# Which pressure gives Ti3NbSi2Ge2 (Pmmm) the density we want?

Calculations with r2SCAN, run in VASP 6.6.1, are used here to find the pressure that brings the density of Ti3NbSi2Ge2 (Pmmm) to 5.98 g/cm³ within 0.03 g/cm³. The calculations can only be run at a fixed set of settings: 0, 4, 8 and 16 GPa.

The search opens at 0 GPa, with a result of 5.83 g/cm³.

The result so far is too low, and physics points the way: pressure raises the density. Moving accordingly to 4 GPa gives 6.00 g/cm³. With that, the target of 5.98 g/cm³ is met within the tolerance after two runs.